Which pressure gives the wanted volume per atom for Mo (bcc)

At which pressure does the volume per atom of Mo (bcc) equal 15.321 Å³, within 0.020 Å³? Calculations with vdW-DF-C09 in SIESTA 5.4.2 settle it. The search is limited to 0, 2.5, 5, 7.5 and 10 GPa. Runs cannot be made at any other setting.

The search starts at 10 GPa. The result is 14.956 Å³. The value so far is too low. It is known that pressure lowers the volume per atom. The next setting is therefore 7.5 GPa. It gives 15.070 Å³. The last two runs define a straight line. It meets the target near 2.0 GPa. The run is made at 2.5 GPa, the nearest setting, and gives 15.319 Å³. This lies within the tolerance. The search took three runs.

This table repeats each run described above. The rows keep the original order.

```
pressure (GPa)	volume per atom (Å³)
10	14.956
7.5	15.070
2.5	15.319
```